Selection of a crystal with a given elastic constant C11 from a set of crystals that contain silver

Among 9 crystals that contain silver, the one with an elastic constant C11 of 64.1 GPa, within 5.0 GPa, is sought. The elastic constant C11 is calculated for one candidate at a time with PET-OMat-S in UPET 0.3.1. For each candidate, the formation energy has been obtained in earlier calculations. These values are collected in the table below.

| candidate | formation energy (eV/atom) |
|---|---|
| LiAgSnSb2 (P-4m2) | -0.15 |
| AlAgAu4 (P-6m2) | -0.15 |
| Li2AgSn (Heusler) | -0.32 |
| CdCuAgSnSe4 (I-4) | -0.36 |
| Al3NiAg (P3m1) | -0.31 |
| Ti3Ag5 (P4/mmm) | 0.07 |
| Ag2RhIr (P3m1) | 0.16 |
| In3Ni6Cu2Ag (P-6m2) | 0.09 |
| Ag2Au3Pd4Sn3 (P-3m1) | -0.26 |

The choice of the next candidate was guided by earlier results for crystals that contain silver, according to which the elastic constant C11 mostly rises with the formation energy.

A first calculation is performed for Al3NiAg and yields an elastic constant C11 of 190.3 GPa. With the result above the target, CdCuAgSnSe4 is selected next for its lower formation energy of -0.36 eV/atom. This yields 61.5 GPa. As this value lies within the tolerance of the target, the search among the crystals was concluded with this candidate.